Calculations with PBEsol in VASP 6.6.1 are used to find the strain along [100] under uniaxial stress at which LaTaO4 (Cmc2_1) has a density of 7.870 g/cm³, to within 0.008 g/cm³. No settings other than -3, -1.5, 0, +1.5 and +3 % were considered in the runs.

Starting at +1.5 %, a value of 7.826 g/cm³ is obtained.

The result is too low, and stretching a crystal usually lowers its density. The next setting is therefore 0 %, for which 7.865 g/cm³ is obtained. This is within the tolerance, and the search is ended.